## Selecting from crystals that contain yttrium by band gap

This entry records a search among 14 crystals that contain yttrium for one with a band gap of 2.217 eV, within 0.100 eV. Candidates are calculated one after another with LAK, using VASP. Before these calculations, the structures had been relaxed using PBEsol. Each candidate's mean atomic mass is available beforehand and is given in the table.

| candidate | mean atomic mass (u) |
|---|---|
| YOF (R-3m) | 41 |
| YSc2AlN4 (Pm) | 33 |
| Y4GaN5 (R-3m) | 50 |
| YAl4Ga3N8 (Pm) | 32 |
| YAl2GaN4 (P-42m) | 34 |
| YZrHf2 (P-6m2) | 134 |
| YNbO4 (P2_1) | 41 |
| Y2PtSnO6 (R-3) | 59 |
| Y2Sc2AlGaN6 (C2) | 37 |
| Y2ScAlO6 (P-6m2) | 35 |
| YAlSe3 (R32) | 71 |
| YGaInSb3 (C2/m) | 106 |
| YSc4N5 (R-3m) | 34 |
| YRu2Si2 (I4/mmm) | 69 |

The choice is guided by earlier results for crystals that contain yttrium: in these, the band gap is mostly smaller where the mean atomic mass is higher.

First, Y2PtSnO6 is calculated: 0.000 eV.

As the result is too low, the search moves to a lower mean atomic mass, choosing YSc2AlN4 (33 u). This gives 2.208 eV.

That matches the target of 2.217 eV, and the search stops after two runs.